Finding the strain along [11-20] under uniaxial stress that gives Mg2GeO4 (P-3m1) a chosen effective hole mass

At which strain along [11-20] under uniaxial stress does the effective hole mass of Mg2GeO4 (P-3m1) reach 5.036 mₑ, within 0.030 mₑ? This section answers the question with PBE calculations in VASP 6.6.1. Calculations are available at -1.6, -0.8, 0, +0.8 and +1.6 % and at no other settings.

As a starting point, we take 0 %. The result is 4.615 mₑ. The result lies too low. One point alone does not show the trend, so we add a run at -1.6 %, which yields 5.047 mₑ. This is within the tolerance, so the search ends after two runs. For exactly 5.036 mₑ, interpolation between the runs gives a setting of about -1.559 %.